The task is to determine the biaxial strain in the (100) plane that brings the volume per atom of Ni8Si7Ge (Pm) to 12.4 Å³ within 0.1 Å³. All runs use r2SCAN in VASP. The set of permitted settings is -3, -1.5, 0, +1.5 and +3 %. Runs outside this set are not possible.

The first run, at 0 %, gives 12.1 Å³. The current value is too low. Since stretching a crystal usually gives it more volume, the next run uses +3 %. It gives 12.4 Å³. This meets the target. Final setting: +3 %. Final value: 12.4 Å³. Runs used: two runs.